Searching films with (11-20) faces for a chosen surface energy

Which of 10 films with (11-20) faces has a surface energy of 1.48 J/m², within 0.06 J/m²? We calculate the surface energy for one candidate at a time with PET-OMAD-S in UPET 0.3.1.

From earlier calculations, the candidates have these mean nearest-neighbour distances:

```
candidate         crystal structure    film  mean nearest-neighbour distance (Å)
MgZnS2(11-20)                   R3m   3.9 Å                                 2.26
MgZnSe2(11-20)                  R3m   6.1 Å                                 2.43
GaInS3(11-20)                   R3c   6.4 Å                                 2.32
ScAlN2(11-20)                   R3m   9.8 Å                                 1.91
ZnSnTeSe(11-20)                 R3m  10.2 Å                                 2.55
NaCoO2(11-20)                  R-3m   5.9 Å                                 1.96
MgZn2CdS4(11-20)               P3m1   9.8 Å                                 2.33
NbN(11-20)                NiAs type   4.4 Å                                 2.03
PdTeSe(11-20)                  P3m1   3.9 Å                                 2.52
GaInAsN(11-20)                 P3m1   3.8 Å                                 2.03
```

Among films with (11-20) faces, those with a larger mean nearest-neighbour distance mostly have a lower surface energy, according to earlier results. The search follows this.

PdTeSe(11-20) is tried first. Its surface energy is 0.57 J/m².

The value is too low. Next comes MgZnS2(11-20), whose mean nearest-neighbour distance is smaller, at 2.26 Å. It gives 0.46 J/m².

MgZnS2(11-20) breaks the rule, since its result moved away from the target. The mean nearest-neighbour distance alone does not decide. We continue. Since the value is too low, the next candidate has a smaller mean nearest-neighbour distance. That is ScAlN2(11-20), with 1.91 Å. Its result is 1.47 J/m².

So this crystal is the one. The search took three runs.